For ZnHgS2 (P3m1), the pressure was sought at which the lattice parameter c equals 19.586 Å to within 0.010 Å, using the unnamed code with PBEsol. Of all conceivable settings, runs are possible only at 0, 1, 2 and 3 GPa.

An initial calculation at 0 GPa resulted in 19.684 Å. It is known that pressure usually shortens the lattice parameters. Because the current value is too high, 1 GPa was chosen next, and it yielded 19.618 Å. This moved towards the target without reaching it. Continuing in the same direction, 3 GPa gave 19.508 Å. A straight line through the last two runs reaches the target at about 1.6 GPa. The nearest available setting, 2 GPa, gave 19.560 Å. Neither 1 GPa nor 2 GPa gives a result within the tolerance of the target, although 19.586 Å lies between the two. No further settings are available between them. The best result is 19.560 Å, obtained with 2 GPa, and the target corresponds to about 1.6 GPa on a straight line between the two results.